At which pressure does the Fermi velocity of Ni3Pd (Fm-3m) reach 2.52 ×10⁵ m/s, within 0.01 ×10⁵ m/s? We answer this with calculations using PBEsol in VASP. For this question, the set of allowed settings is fixed: 0, 3, 6 and 12 GPa.

We start at 0 GPa. The result is 2.38 ×10⁵ m/s. The result of the first run, made at the edge of the range of settings, was below the target. This leaves settings on one side only. Of these, 6 GPa is run next, with the result 2.45 ×10⁵ m/s. A straight line through the last two runs reaches the target at about 12.0 GPa. The nearest available setting is 12 GPa, and it gives 2.52 ×10⁵ m/s. This is within the tolerance, so the search ends.